Matching the maximum atomic spin moment to a target across crystals that contain palladium

The goal is a maximum atomic spin moment of 4.7 μB, to within 0.2 μB, among 13 crystals that contain palladium. Candidates are calculated one after another with PBEsol in VASP. The mean nearest-neighbour distance of each candidate is known from earlier calculations:

```
candidate,structure,mean nearest-neighbour distance (Å)
Ni3Pd,P-6m2,2.4640
NiAuPd2,P3m1,2.6222
Eu2AlPd2,Fdd2,2.7409
DyFePd4,P-6m2,2.6738
MnFe2Pd3,Pmmm,2.6193
MnPd,WC type,2.6670
CoNi2Pd,P2/m,2.5314
Mn4Co3Pd,P4/mmm,2.4737
Fe5Co2Pd2Pt,Amm2,2.4680
FeCoNiPd,Pmmm,2.5246
FePdB,Ima2,2.2123
FeNi2Pd,I4/mmm,2.5473
FeCoCuPd,Pmmm,2.5189
```

The mean nearest-neighbour distance serves as a guide here, since earlier results for crystals that contain palladium show that a larger mean nearest-neighbour distance mostly comes with a larger maximum atomic spin moment.

The calculation for Ni3Pd, the first candidate, yields 0.7 μB. The value falls short of the target, so the next candidate has a larger mean nearest-neighbour distance. Eu2AlPd2, at 2.7409 Å, gives 6.5 μB. The linear estimate is a mean nearest-neighbour distance of about 2.6550 Å. Of the remaining candidates, MnPd comes closest with 2.6670 Å, and it gives 3.7 μB. A straight line through the last two results gives a target mean nearest-neighbour distance of about 2.6934 Å. DyFePd4, at 2.6738 Å, is the closest one left and yields 4.6 μB. This is the crystal that was looked for. Total: four runs.